**The density of crystals of two elements: a screening for a specified value**

The question is which of 10 crystals of two elements has a density of 3.21 g/cm³, within 0.20 g/cm³. The density is calculated for one candidate at a time with PBE in VASP. The candidates are listed below together with their mean atomic mass, which is known in advance.

| candidate | mean atomic mass (u) |
|---|---|
| ZrS2 (P4_2/mnm) | 51.8 |
| Al5As (P-62m) | 35.0 |
| CsAs2 (P4/mmm) | 94.3 |
| Sc5Al (P4/mmm) | 42.0 |
| Zn3C (P-6m2) | 52.0 |
| MgC2 (CdI2 type) | 16.1 |
| CrW3 (Cu3Au type) | 150.9 |
| KI (Imm2) | 83.0 |
| Ru3B2 (P4/mmm) | 65.0 |
| CdTe (rock salt) | 120.0 |

The choice of the next candidate is guided by earlier results for crystals of two elements, in which a higher mean atomic mass is mostly accompanied by a higher density. For Ru3B2, the first candidate, the result is 8.11 g/cm³. The result lies above the target. Moving to a lower mean atomic mass, the next candidate is MgC2 (16.1 u), which gives 3.16 g/cm³. This satisfies the tolerance, so the crystal is the one sought. The search required two runs in total.